Here is how I searched 12 point defects in crystals that contain germanium for a defect formation energy of 1.70 eV, to within 0.30 eV. Each candidate was calculated separately with PET-OMat-S+D3(BJ) in UPET 0.3.1.

From earlier calculations, the outward shift of the neighbours of each candidate is already known:

```
candidate   crystal structure                                             defect  mean outward shift of neighbours (Å)
RuGe                CsCl type                       Ru vacancy, cell of 31 atoms                                  -0.1
Ge3N4                    P31c         Ge vacancy (site 1 of 2), cell of 27 atoms                                   0.0
SiGeSnN4               P2_1/m                Si-on-Ge antisite, cell of 28 atoms                                  -0.1
Si2GeN4                    Pm  Ge-on-Si antisite (site 3 of 4), cell of 28 atoms                                   0.1
GeSiC2                  P-4m2                 Si-on-C antisite, cell of 32 atoms                                   0.2
InCuGeSe4                 I-4                Cu-on-In antisite, cell of 35 atoms                                  -0.2
ZnGeN2                   P3m1                Zn-on-Ge antisite, cell of 36 atoms                                   0.1
Li2GeTeO6                  R3                       Te vacancy, cell of 39 atoms                                   0.2
Si3Ge3N8                   R3                Ge-on-Si antisite, cell of 28 atoms                                   0.1
Si3Ge2SnN8                 Pm          N vacancy (site 5 of 8), cell of 27 atoms                                  -0.1
Ge2CO2                  I-4m2                       Ge vacancy, cell of 24 atoms                                   0.0
GeO2                   P3_221                        O vacancy, cell of 26 atoms                                  -0.3
```

I chose with one rule in mind: for point defects in crystals that contain germanium, earlier results show the outward shift of the neighbours and the defect formation energy mostly rise together, so a larger outward shift of the neighbours points to a higher defect formation energy. The first candidate was the O vacancy in GeO2. Its defect formation energy is 0.69 eV. Too low. Next I took the Cu-on-In antisite in InCuGeSe4, whose outward shift of the neighbours is larger (-0.2 Å), and got 1.60 eV. That makes this the crystal I was after, matching 1.70 eV closely enough.